## Search over share of O replaced by N for the lattice parameter c of HfGeO4 (Cmmm)

At which share of O replaced by N does HfGeO4 (Cmmm) reach a lattice parameter c of 3.11 Å, within 0.01 Å? Runs with PBE in Quantum ESPRESSO answer this. We can compute at 0, 6.25, 12.5 and 25 %, and at no setting in between.

The starting run, at 0 %, yields 3.07 Å.

Starting at an end of the range gave a value that was too low. That leaves settings on one side only. The next run uses 6.25 % and gives 3.09 Å.

Drawing a line through the last two results gives about 12.5 %. At 12.5 % the result is 3.11 Å.

That meets the target of 3.11 Å within tolerance. Search closed after three runs.